A screen of crystals of three elements for a chosen minimum direct gap

Target: a minimum direct gap of 3.7 eV, within 0.1 eV, from a pool of 15 crystals of three elements. Each run covers one candidate, using r2SCAN in GPAW. The structures had been relaxed beforehand with PBE. Below, every candidate appears with its known mean atomic mass.

```
candidate         structure  mean atomic mass (u)
GaAl3N4                  Pm                    26
BaTiO3                 P4mm                    47
Ga2InP3                  R3                    58
GaAlSb2               P-4m2                    85
MgZnSe2                 R3m                    62
ScInN2                 R-3m                    47
AlInAs2                 R3m                    73
LiSbS3                  R3c                    45
Ga2CdTe4                I-4                   109
ZnPbTe2              P6_3mc                   132
GaCuSe2               I-42d                    73
Al5Ga3N8                P-4                    29
Li3PTe4               I-42m                    70
Y3AlO6                   Cm                    39
TiSnO3     cubic perovskite                    43
```

The choice is guided by earlier results for crystals of three elements: where the mean atomic mass is higher, the minimum direct gap is mostly smaller.

We start with AlInAs2, which gives 0.8 eV.

The value lies below the target. Next is GaAl3N4, whose mean atomic mass of 26 u is lower, and it gives 4.0 eV.

The linear estimate from the last two results is a mean atomic mass of about 30 u. Al5Ga3N8, with 29 u, is nearest among those left and gives 3.6 eV.

The search is therefore over: this crystal meets 3.7 eV.